Target: a band gap of 0.304 eV for ZnSnAsP (I2_12_12_1), within 0.009 eV. The strain along [100] under uniaxial stress is varied in PBEsol runs with VASP. Runs are possible only at 0, +1.2, +2.4 and +3.6 %.

First run at +3.6 %: 0.175 eV.
The opening run took the outermost setting and fell short of the target. This leaves a single direction open. Moving to +1.2 % gives 0.276 eV.
Drawing a straight line through the last two results puts the target near +0.5 %. The closest available setting is 0 %, which gives 0.320 eV.
The target of 0.304 eV falls between the results for 0 % and +1.2 %, and neither is close enough. The best available is 0 %, with 0.320 eV. Interpolating linearly between the two gives about +0.4 %.

The table lists every run from this page in the order it was made.

\begin{tabular}{lr}
\hline
strain (\%) & band gap (eV) \\
\hline
3.6 & 0.175 \\
1.2 & 0.276 \\
0 & 0.320 \\
\hline
\end{tabular}